## Biaxial strain in its plane needed for a given band gap in GeBi2Te4 (single layer)

Question: at which biaxial strain in its plane does the band gap of GeBi2Te4 (single layer) reach 0.73 eV, within 0.01 eV? Calculations with PBEsol in the unnamed code answer it. Only the settings 0, +1, +2 and +3 % are available for runs.

First run: 0 %, giving 0.93 eV. An extreme setting was tried first, and its value is too high. The search therefore moves to the remaining side, starting with +1 %, which yields 0.85 eV.

The change was in the right direction but too small, so the next run is further on, at +2 %. It gives 0.76 eV. Since the last step fell short, the search goes on to +3 %, which gives 0.69 eV. Result: no setting qualifies. The neighbours +2 % and +3 % bracket 0.73 eV without reaching the tolerance. +2 % is nearer, with 0.76 eV. On a straight line between them, 0.73 eV is reached at about +2.4 %.